Determination of the strain along [001] under uniaxial stress at which Li3PO4 (Pmn2_1) attains a given band gap

For Li3PO4 (Pmn2_1), the band gap depends on the strain along [001] under uniaxial stress. The aim is to find the setting that gives 6.479 eV within a tolerance of 0.004 eV, and rSCAN calculations in GPAW are used for this. The geometries were taken from an earlier relaxation carried out with PBE. Only a limited set of settings is available for the calculations, namely 0, +0.8, +1.6 and +2.4 %.

The search is begun at 0 %, where 6.530 eV is found.

At the first setting, which lies at one end of those available, the value is too high. It follows that the next candidate is +0.8 %. This run gives 6.505 eV.

If the last two points are joined by a straight line, the target is met at roughly +1.63 %. At +1.6 %, the nearest setting that can be used, the result is 6.477 eV.

This value is accepted, as it lies within the tolerance of the target.